The objective is a volume per atom of 31.68 Å³ for CsHgCl3 (cubic perovskite), to within 0.01 Å³, by adjusting the strain along [110] under uniaxial stress. Each run is a PBE calculation in VASP 6.6.1. Calculations are available only at the following settings: -1.5, -0.75, 0, +0.75 and +1.5 %.

The first run, at +0.75 %, gives 31.60 Å³. With the result too low, the next setting is chosen on the side indicated by physics: stretching a crystal usually gives it more volume. The run at +1.5 % returns 31.68 Å³. This satisfies the tolerance, and the search is concluded.